Calculations at the LDA level in CP2K were used to locate the biaxial strain in the (100) plane at which ZrTi2O6 (C2) attains an effective electron mass of 1.124 mₑ, to within 0.010 mₑ. Prior to these calculations, all structures were relaxed with PBEsol. Runs can be carried out only at -1.5, -0.75, 0, +0.75 and +1.5 %, with no intermediate settings.

Starting at −0.75 %, we obtain 1.253 mₑ. This exceeds the target, so a second run at −1.5 % was needed to see which way to proceed, and it gives 1.312 mₑ.

From a straight line through the last two points, the target should lie at roughly +0.89 %. The run at +0.75 %, the nearest setting available, yields 1.145 mₑ. Moving in the same direction to +1.5 %, since the last step had not gone far enough, we find 1.121 mₑ. This value is within the tolerance, so the search ends after four runs.